**Searching among crystals that contain silicon for a chosen minimum direct gap**

Among 11 crystals that contain silicon, I looked for one with a minimum direct gap of 1.69 eV within 0.10 eV, calculating the minimum direct gap with PBE+U in SIESTA for one candidate at a time. The crystal structures were relaxed beforehand with PBEsol.

The table below gives the known mean atomic mass of every candidate.

```
candidate	structure	mean atomic mass (u)
HfSi2GeO8	Pm	36.27
Si2N2O	Cmc2_1	20.04
ZrHfSiSnO8	Pmmm	45.38
HfSiGeSnO8	Pmmm	43.83
Si2GeO6	C222	24.98
Mg4SiSnO8	F-43m	26.57
Mg2SiO4	P-3m1	20.10
Si2N2O	Imm2	20.04
TiSiSn2O8	P3m1	36.78
HfTiSiSnO8	Pmmm	41.76
SiGeO4	Cmmm	27.45
```

For crystals that contain silicon, previous results indicate that the minimum direct gap is mostly smaller when the mean atomic mass is higher. This guided my selection.

I began with HfSiGeSnO8 and found a minimum direct gap of 1.28 eV. Since the result is below the target, the next candidate was HfTiSiSnO8, with a lower mean atomic mass of 41.76 u. This gave 1.75 eV. This matches the target of 1.69 eV within the tolerance, so the search ended here after two runs.